# Finding the pressure that gives TiCr3Mo4N8 (P3m1) a chosen lattice parameter a

This section determines the pressure that brings the lattice parameter a of TiCr3Mo4N8 (P3m1) to 2.801 Å within 0.001 Å. The calculations use r2SCAN in VASP. Our calculations admit no settings other than 0, 2, 4, 6 and 8 GPa.

A first calculation at 0 GPa returns 2.807 Å.

The value so far is too high. Since pressure usually shortens the lattice parameters, the next run moves to 2 GPa, which gives 2.801 Å. Here the result reaches the target of 2.801 Å within the tolerance, and the search ends.